# Matching a required band gap within crystals that contain gallium

This memo records a search among 10 crystals that contain gallium for a band gap of 1.667 eV within 0.200 eV, calculating one candidate at a time with PBE0 in the unnamed code. Before these calculations, all structures had been relaxed with r2SCAN. The table below gives the mean atomic mass of every candidate, which is known beforehand.

| candidate | mean atomic mass (u) |
|---|---|
| AgGaS2 (R-3m) | 60 |
| NbGa2SbO8 (Cm) | 40 |
| Mg3AlGaO6 (R3m) | 24 |
| GaInBiAs (R3m) | 117 |
| GaInCu2Se4 (I-4) | 78 |
| GaInN2 (P3m1) | 53 |
| GaInAs2 (P3m1) | 84 |
| AlGaSbP (I-4m2) | 62 |
| Ga2In3As5 (Imm2) | 86 |
| Ga2InAg3S6 (C2/m) | 64 |

Guide for crystals that contain gallium: a higher mean atomic mass mostly means a smaller band gap, according to earlier results.

Starting with GaInN2, the calculated band gap is 2.091 eV. The result is above the target, so the next candidate has a higher mean atomic mass: AgGaS2, at 60 u. It gives 2.420 eV. The result for AgGaS2 moved away from the target, contrary to the rule of thumb. The mean atomic mass is therefore not the only factor. The search continues. Since the value exceeds the target, GaInCu2Se4 is chosen next for its higher mean atomic mass of 78 u. Result: 1.683 eV. This is the crystal sought, and the search ends.